This search looks for the share of I replaced by Br that brings the band gap of CsRbSnI6 (F-43m) to 0.949 eV within 0.090 eV. All runs use PBEsol in VASP. The available settings were limited to 0, 66.7, 83.3 and 100 %.

At 0 %, the first run yields 0.000 eV.

Starting at the edge of the range produced a result that was too low. The search therefore continues on the one remaining side with 66.7 %, for which the calculation gives 0.564 eV.

Further along in the same direction, the run at 100 % gives 1.190 eV.

Drawing a straight line through the last two results puts the target at about 87 %. Of the available settings, 83.3 % is nearest, and it gives 0.764 eV.

No available setting reaches the target of 0.949 eV within the tolerance. It lies between the results for the neighbouring settings 83.3 % and 100 %, but neither comes close enough. The closest is 83.3 %, with 0.764 eV, and a straight line between the two results reaches 0.949 eV at about 91 %.